Reaching a target strain normal to the plane in SnO2 (rutile) by varying the biaxial strain in the (001) plane

The aim is to find the biaxial strain in the (001) plane at which the strain normal to the plane of SnO2 (rutile) reaches 0.57 %, within 0.10 %. Calculations with rigid-ion Morse in LAMMPS are used to answer this. Runs can be performed at -1.6, -0.8, +0.8 and +1.6 %, and at no settings in between.

The search begins at +0.8 %, with a result of -0.49 %.

At this point the result is too low. It is known that a crystal that is stretched in a plane usually gets thinner across it. This points the search toward -0.8 %, where the value is 0.51 %. This is within the tolerance of the target, so the search ends here.